Goal: find the share of Br replaced by Cl at which the refractive index of Rb2SnBr6 (Fm-3m) reaches 1.754, within 0.006. Calculations with PBEsol in VASP. The grid of settings is fixed at 33.3, 66.7, 83.3 and 100 %, so every run has to use one of these.

Starting at 33.3 %: 1.838. Starting at an end of the range gave a value that was too high. That leaves settings on one side only. The next run uses 83.3 % and gives 1.750. Close enough to the target of 1.754. Search finished. For exactly 1.754, interpolation gives about 81.0 %.